### Searching crystals of space group P3m1 that contain sulfur for a target band gap

The goal is to find, among 8 crystals of space group P3m1 that contain sulfur, one with a band gap of 1.45 eV ± 0.06 eV. Each candidate is calculated with G0W0@PBEsol in VASP 6.6.1. Structures come from an earlier relaxation with r2SCAN.

Known values of the mean atomic mass for the candidates:

| candidate | mean atomic mass (u) |
|---|---|
| Zn3BeS4 | 41.67 |
| MgPbS2 | 73.91 |
| Zn4Te2SeS | 78.47 |
| Zn4SeS3 | 54.58 |
| Zn4Se3S | 66.31 |
| Cd4SeS3 | 78.10 |
| Cd3HgSe2S2 | 94.99 |
| Cd4Se3S | 89.83 |

The choice of candidate follows a trend seen in earlier results for crystals of space group P3m1 that contain sulfur: a higher mean atomic mass mostly comes with a smaller band gap.

First, Zn3BeS4 is calculated, giving a band gap of 3.81 eV. That is too high, so a crystal with a higher mean atomic mass comes next: Zn4Te2SeS, with a mean atomic mass of 78.47 u. It gives 1.18 eV. A straight line through the last two results puts the target at a mean atomic mass of about 74.69 u. Of the remaining candidates, MgPbS2 comes nearest (73.91 u) and gives 1.88 eV. Joining the last two results by a straight line gives a mean atomic mass of about 76.71 u. Cd4SeS3, with 78.10 u, is nearest among those left and yields 1.41 eV. This is the crystal the search was looking for.